The aim is to find, among 10 crystals of space group Immm, one with a shear modulus of 36.2 GPa to within 6.0 GPa. Each candidate was calculated in turn with PET-OMat-S in UPET 0.3.1.

For each candidate, the volume per atom from earlier calculations is as follows:

| candidate | volume per atom (Å³) |
|---|---|
| Ni2IrSi6 | 14.04 |
| Hf2TaC3 | 12.03 |
| Mn2Fe3 | 11.19 |
| Zr2Ti2VN5 | 10.63 |
| Hf2NbC3 | 12.11 |
| Co2IrSi6 | 13.82 |
| Hf2VC3 | 11.40 |
| Co2PtGe6 | 16.22 |
| TiVSi2 | 13.83 |
| Li4AgCl5 | 18.34 |

For crystals of space group Immm, earlier results show that a larger volume per atom mostly goes with a lower shear modulus. The choice of candidate follows this. First up is Mn2Fe3: its shear modulus comes out at 77.8 GPa. That is too high, so next is a crystal with a larger volume per atom: Hf2NbC3, at 12.11 Å³. It gives 177.6 GPa. For Hf2NbC3 the value went the wrong way despite the rule of thumb, which shows that the volume per atom does not decide everything. We carried on. Since the result is too high, Li4AgCl5 is chosen next for its larger volume per atom of 18.34 Å³, and it gives 15.7 GPa. Too low. A smaller volume per atom should help, so Co2PtGe6 (16.22 Å³) comes next, giving 28.0 GPa. From the last two runs, a linear estimate points to a volume per atom of about 14.81 Å³. Ni2IrSi6, with 14.04 Å³, is closest among the rest and yields 39.3 GPa. That identifies the crystal sought, and no further candidates are needed.